Finding a crystal with a target longitudinal speed of sound among crystals that contain magnesium

This section describes a search among 15 crystals that contain magnesium for a longitudinal speed of sound of 3.83 km/s, within a tolerance of 0.10 km/s. Each candidate was calculated in turn with PBEsol as implemented in VASP. For each candidate, the volume per atom is already known from earlier calculations, as listed below.

\begin{tabular}{lr}
\hline
candidate & volume per atom (Å³) \\
\hline
Mg6AsP3 (R-3m) & 21.87 \\
MgSnO3 (cubic perovskite) & 12.70 \\
Mg2SeS (P3m1) & 24.27 \\
MgSnPbSe3 (P3m1) & 25.16 \\
Mg3CdTe3Se (Pmm2) & 31.81 \\
MgZnAsI (P3m1) & 29.37 \\
CaMg3Se4 (Pm-3m) & 21.68 \\
Mg8GeSn3 (Pm-3m) & 24.47 \\
Mg3CdTe4 (P-43m) & 33.59 \\
Mg3Se2S (Imm2) & 24.88 \\
MgPt (WC type) & 15.81 \\
Mg6TeS5 (P3m1) & 24.10 \\
Mg3TeSe2 (Cmc2\_1) & 28.35 \\
MgTiSe3 (R-3) & 21.66 \\
Mg2Ni3N (R-3m) & 11.40 \\
\hline
\end{tabular}

In earlier results for crystals that contain magnesium, the volume per atom and the longitudinal speed of sound mostly move in opposite directions, so that a larger volume per atom goes with a lower longitudinal speed of sound. We use this to pick candidates. Starting with Mg2SeS, we obtain a longitudinal speed of sound of 5.21 km/s. This is too high, so the next candidate should have a larger volume per atom. We chose Mg3CdTe3Se, with a volume per atom of 31.81 Å³, which gives 3.67 km/s. A linear estimate from the last two results places the target near a volume per atom of 31.03 Å³. The closest remaining candidate is MgZnAsI, at 29.37 Å³, which gives 3.12 km/s. The rule of thumb fails for MgZnAsI, whose result lies further from the target. The volume per atom alone does not determine the outcome, so we proceed with further candidates. Since the result is too low, we moved to a smaller volume per atom and calculated MgSnPbSe3 (25.16 Å³), obtaining 3.86 km/s. That matches the target of 3.83 km/s, so this is the crystal sought, found after four runs.